**Setting the density of states near the Fermi level of Nb2WMo2 (Fmm2) by share of Mo replaced by Ta**

The goal is the share of Mo replaced by Ta at which Nb2WMo2 (Fmm2) has a density of states near the Fermi level of 0.987 states/eV per atom, to within 0.030 states/eV per atom. Each run uses r2SCAN in GPAW 26.7.0. The available settings are 0, 25, 50, 75 and 100 %. No others can be computed.

Start at 100 %. This gives 1.048 states/eV per atom. The value from the first run is too high. That run used an extreme setting, so every remaining setting lies on one side. We try 75 % next and get 0.906 states/eV per atom. No available setting works. The results for 75 % and 100 % straddle the target of 0.987 states/eV per atom, yet neither is within the tolerance. We report 100 %, which gives 1.048 states/eV per atom. A linear estimate places the target at about 89 %.